This section finds the share of Cl replaced by Br that gives Ca2AsCl (P3m1) a density of 2.773 g/cm³, within 0.020 g/cm³. All runs used PBE as implemented in SIESTA. Only 0, 33.3, 66.7 and 100 % are available as settings for the runs.

We started at 66.7 %. This gives 2.926 g/cm³. Too high. The next run, at 33.3 %, shows which way to go: it gives 2.782 g/cm³. The result is close enough to 2.773 g/cm³, so no further runs were needed.